To find a crystal with a maximum gap near the Fermi level of 1.27 eV, within 0.09 eV, candidates from a set of 13 point defects in crystals that contain gallium are calculated one by one. The calculations use PBE in VASP 6.6.1. Earlier calculations give the distance to the site's neighbours for every candidate, as shown in the following table.

\begin{tabular}{lrrr}
\hline
candidate & crystal structure & defect & mean distance to neighbours (Å) \\
\hline
AlGa2As3 & C222 & Sb-doped, cell of 24 atoms & 2.625 \\
AlGaCu2S4 & I-4 & Si-doped, cell of 32 atoms & 2.306 \\
AlGaO3 & R3c & Mg-doped, cell of 40 atoms & 2.083 \\
AlGaIn2O6 & R3 & Cd-doped, cell of 40 atoms & 2.257 \\
Al3GaAsP3 & Pmm2 & Sn-doped, cell of 32 atoms & 2.571 \\
Ga3InP4 & R3m & Se-doped, cell of 32 atoms & 2.589 \\
GaAl3As4 & P-4m2 & Zn-doped, cell of 32 atoms & 2.480 \\
GaN & wurtzite & P-doped, cell of 36 atoms & 2.228 \\
Al3Ga2InN6 & P3m1 & Sn-doped, cell of 36 atoms & 2.110 \\
GaAl3N4 & Pm & O-doped, cell of 32 atoms & 2.025 \\
Al2Ga2GeO8 & C2/m & N-doped, cell of 26 atoms & 1.846 \\
LaGaO3 & R-3c & 4.17\% F & 2.210 \\
Al5GaAsP5 & Cm & 6.67\% S & 2.450 \\
\hline
\end{tabular}

Within point defects in crystals that contain gallium, previous results show an opposite trend between the two properties: as the distance to the site's neighbours increases, the maximum gap near the Fermi level mostly decreases. The next candidate is chosen with this in mind.

First, O-doped GaAl3N4 is calculated. Its maximum gap near the Fermi level is 2.34 eV. The last result is too high, so a crystal with a larger distance to the site's neighbours is next: Si-doped AlGaCu2S4, whose distance to the site's neighbours is 2.306 Å. It gives 0.81 eV. A linear estimate from the last two results places the target near a distance to the site's neighbours of 2.222 Å. The closest remaining candidate is P-doped GaN, at 2.228 Å. It gives 1.31 eV. The search stops here, since this crystal is the one that was looked for.